We want the pressure at which Sr2CrN3 (P-1) has a lattice parameter a of 5.583 Å, within 0.010 Å. The calculations for this are done with PBEsol in VASP. We can only run the calculations at the following settings: 0, 3, 6 and 12 GPa. Values in between are not available.

The first run, at 0 GPa, gives 5.666 Å. The current result is too high. We can use what we know, namely that pressure usually shortens the lattice parameters, to pick 6 GPa as the next setting. It gives 5.506 Å. Following a straight line through the last two runs, the target should be at about 3.1 GPa. So we try 3 GPa, the nearest available setting, and get 5.579 Å. We have hit the target of 5.583 Å closely enough, so no more runs are needed. In total the search took three runs.